# Dependence of the volume per atom of LuYN2 (P-3m1) on pressure

The pressure at which the volume per atom of LuYN2 (P-3m1) reaches 12.97 Å³, within 0.06 Å³, is sought by calculations with MACE-MPA-0 in MACE. Calculations can be carried out at 0, 4, 8, 12 and 16 GPa and at no other settings.

The first run, at 0 GPa, gives 14.12 Å³. Because pressure lowers the volume per atom, and the value so far is too high, the search was moved to 4 GPa. A value of 13.78 Å³ was found. By linear estimate, the target should be reached at about 13.5 GPa. The next run is therefore made at 12 GPa, which gives 13.23 Å³. From a straight line through the two most recent results, the target is expected near 15.8 GPa. At 16 GPa, the closest available setting, 13.01 Å³ is obtained. At 16 GPa, the value of 13.01 Å³ lies within the tolerance of the target, and the search is ended after four runs.